The aim was to find the strain along [100] under uniaxial stress for which the volume per atom of Si4Ge3C (Amm2) equals 18.384 Å³ to within 0.030 Å³. To this end, PBEsol calculations were run with GPAW. For this search, computations are limited to the settings -3, -1.5, 0, +1.5 and +3 %.

The starting point was 0 %, for which 18.253 Å³ was found.

A value that is too low has been obtained up to this point. Since stretching a crystal usually gives it more volume, the setting +1.5 % is selected next, and the result is 18.372 Å³. The tolerance is met, and the search is concluded with two runs in total.